**Finding the biaxial strain in the (10-10) plane that gives Hf3TiAl2C2 (P3m1) a chosen mean nearest-neighbour distance**

At what biaxial strain in the (10-10) plane is the mean nearest-neighbour distance of Hf3TiAl2C2 (P3m1) equal to 2.3666 Å, within 0.0010 Å? PBEsol calculations in GPAW 26.7.0 give the answer. Calculations can be done at -1.5, -0.75, 0, +0.75 and +1.5 % and at no other setting.

At +0.75 % the result is 2.3927 Å. The current value is too high. It is known that stretching a crystal usually moves its atoms apart. This points to 0 %, and the run there gives 2.3895 Å.

The direction holds, so the next run continues to -0.75 %. It gives 2.3781 Å. A straight line through the last two runs reaches the target at about -1.51 %. The nearest available setting is -1.5 %, which gives 2.3668 Å. Close enough to the target. Search finished after four runs.